## Finding the biaxial strain in the (001) plane that gives Pd (fcc) a chosen strain normal to the plane

Target: a strain normal to the plane of -3.15 % for Pd (fcc), within 0.30 %. The setting to vary is the biaxial strain in the (001) plane. All runs use PBEsol in the unnamed plane-wave code. The search is limited to -2, -1, +1 and +2 %. Runs cannot be made at any other setting.

At -1 %, the first calculation gives 1.46 %.

The value so far is too high. It is known that a crystal that is stretched in a plane usually gets thinner across it. The next setting is therefore +2 %. It gives -3.06 %. That is close enough to -3.15 %. No further runs are needed.